The study seeks the strain along [11-20] under uniaxial stress at which ZrMoS4 (P-6m2) has a volume per atom of 19.40 Å³, within 0.01 Å³. We run GFN1-xTB in tblite to find it. Runs are available at -1.5, -0.75, +0.75 and +1.5 % and at no other setting.

At +1.5 %, the first calculation yields 19.60 Å³.

With the value too high, the study turns to the side that the physics favours, because stretching a crystal usually gives it more volume. It runs +0.75 % and obtains 19.53 Å³.

The linear estimate from the last two runs points to about -0.64 %, so we run at -0.75 %, the closest available setting. It yields 19.40 Å³.

This is within the tolerance, so the search ends.